## Screening of point defects in crystals that contain scandium by defect formation energy

Which of 11 point defects in crystals that contain scandium has a defect formation energy of 17.41 eV, within 0.60 eV? Candidates were calculated one at a time with MACE-MPA-0 in MACE. Earlier calculations had already given the outward shift of the neighbours of every candidate. These values are listed below.

```
candidate  crystal structure                                             defect  mean outward shift of neighbours (Å)
ScInN2                  Pmm2         Sc vacancy (site 1 of 3), cell of 23 atoms                                   0.2
ScNbGe2O8                I-4         Ge vacancy (site 1 of 2), cell of 23 atoms                                   0.2
YSc2In2N5                R3m  Sc-on-In antisite (site 1 of 2), cell of 30 atoms                                   0.0
ScHfTaO6              P4_2nm                       Sc vacancy, cell of 35 atoms                                   0.2
YScO3                   C2/m                        Y vacancy, cell of 29 atoms                                   0.2
YScTa2O8                  P2         Ta vacancy (site 1 of 2), cell of 23 atoms                                   0.4
ScGaIn2N4               P3m1         In vacancy (site 1 of 2), cell of 31 atoms                                   0.0
Y2Sc3InN6                 Pm         Sc vacancy (site 3 of 3), cell of 35 atoms                                   0.3
ScAlIn4N6                 Cm  Al-on-In antisite (site 3 of 4), cell of 36 atoms                                  -0.2
ScAl2N3                 Immm                Sc-on-Al antisite, cell of 30 atoms                                   0.1
Sc3AlGaN5               I4mm                       Ga vacancy, cell of 49 atoms                                   0.2
```

Among point defects in crystals that contain scandium, earlier results had shown that the defect formation energy was mostly higher where the outward shift of the neighbours was larger. The candidates were picked with this in mind.

The Sc vacancy in ScHfTaO6 came first and gave a defect formation energy of 12.83 eV. Since the value fell short of the target, the Sc vacancy in Y2Sc3InN6, with its larger outward shift of the neighbours of 0.3 Å, was taken next, giving 7.60 eV. With the Sc vacancy in Y2Sc3InN6, the result moved away from the target despite its outward shift of the neighbours. The rule of thumb did not hold here, and the search went on. Since the value fell short of the target, the Ta vacancy in YScTa2O8, with its larger outward shift of the neighbours of 0.4 Å, was taken next, giving 17.56 eV. The crystal sought had been found, after three runs.